Which of the crystals that contain phosphorus has the desired longitudinal speed of sound?

Our goal is a longitudinal speed of sound of 7.1 km/s, within 0.1 km/s, and the candidates are 11 crystals that contain phosphorus. Each is calculated separately with PET-OMAD-S using UPET. The mean nearest-neighbour distance of every candidate is already known from earlier calculations, as the following table shows.

| candidate | structure | mean nearest-neighbour distance (Å) |
|---|---|---|
| AlGa7As5P3 | Cm | 2.39 |
| Al2In3P5 | I-4m2 | 2.46 |
| AlGaSbP | Cm | 2.43 |
| Al3Ga3SbAs3P2 | Cm | 2.42 |
| B4P3N | Cm | 1.78 |
| Ga4SbAs2P | I-42m | 2.42 |
| In4AsP3 | P-4m2 | 2.56 |
| Sr3VPO8 | R3m | 1.82 |
| TaNbSbPS2 | Pm | 2.48 |
| Ta3Nb3P4N2 | C2 | 2.38 |
| Al3AsPN | Imm2 | 2.18 |

For crystals that contain phosphorus, earlier results suggest that the mean nearest-neighbour distance and the longitudinal speed of sound tend to move in opposite directions: a larger mean nearest-neighbour distance mostly comes with a lower longitudinal speed of sound. This guides the choice of candidates. Our first calculation is for AlGaSbP, and it returns a longitudinal speed of sound of 5.0 km/s. The result falls short of the target. We therefore choose Al3AsPN, with its smaller mean nearest-neighbour distance of 2.18 Å, and the calculation gives 7.1 km/s. This crystal is therefore the one the search was looking for.